Calculations with PBEsol in VASP are used to determine the biaxial strain in the (0001) plane at which Ti (hcp) reaches a basal-plane Drude plasma energy of 3.93 eV, allowing a deviation of 0.02 eV. Calculations are available only at -3.6, -2.4, -1.2 and 0 %, so the answer can be given only in terms of these settings.

At -1.2 %, the initial run produces 3.82 eV. With the value too low and only one point available, it is unclear which way the setting should move, so a further run is made at -2.4 %, where the result is 3.67 eV. A straight line through the last two runs reaches the target at about -0.3 %. The nearest available setting is 0 %, which gives 3.93 eV. This lies within the tolerance of the target, and the search therefore ends here.